The aim is to find, among 12 point defects in crystals that contain selenium, one with a change in volume per atom of 1.506 % within 0.100 %. Candidates are calculated one after the other with r2SCAN+D3(BJ) in the unnamed plane-wave code.

Values of the distance to the site's neighbours for all candidates were available from earlier calculations and are collected below.

| candidate | crystal structure | defect | mean distance to neighbours (Å) |
|---|---|---|---|
| WMoTe2Se2 | P3m1 | Sb-doped, cell of 24 atoms | 2.854 |
| HfSn3SeS7 | R3m | Ga-doped, cell of 48 atoms | 2.511 |
| TiSe2 | CdI2 type | Sb-doped, cell of 27 atoms | 2.801 |
| HfSnSe2S2 | P3m1 | F-doped, cell of 24 atoms | 2.338 |
| GeSe2 | I-42d | In-doped, cell of 48 atoms | 2.580 |
| Bi2Sb2Te3Se3 | R3m | Br-doped, cell of 40 atoms | 3.010 |
| Zr2TeSe2S | P3m1 | Bi-doped, cell of 36 atoms | 2.975 |
| NbW2MoSe8 | P3m1 | Sb-doped, cell of 48 atoms | 2.661 |
| Cu2ZnSnSe4 | I-4 | As-doped, cell of 40 atoms | 2.530 |
| WSeS | C2/m | Sb-doped, cell of 24 atoms | 2.763 |
| Pt5Te2Se8 | P3m1 | P-doped, cell of 60 atoms | 2.420 |
| AlGa7Se5S3 | P3m1 | In-doped, cell of 48 atoms | 2.542 |

For point defects in crystals that contain selenium, earlier results indicate that the change in volume per atom is mostly larger where the distance to the site's neighbours is larger. The choice of candidates follows this.

Starting with P-doped Pt5Te2Se8, the result is -0.243 %. The result falls short of the target. The next candidate therefore has a larger distance to the site's neighbours: Sb-doped WSeS (2.763 Å), which gives 1.456 %. With a result inside the tolerance, this is the crystal sought, found after two runs.